I wanted to find the biaxial strain in the (001) plane at which the strain normal to the plane of LiAl (Fd-3m) reaches -1.2 %, within 0.2 %, using PET-OMat-S calculations in UPET. I can only run calculations at the following settings: -2, -1, +1 and +2 %.

The first run, at -2 %, gave 2.5 %. At this point the result is too high. I know that a crystal that is stretched in a plane usually gets thinner across it, so the next setting to try is +1 %. It gave -1.1 %. The result lies within the tolerance of the target, so no further runs are needed.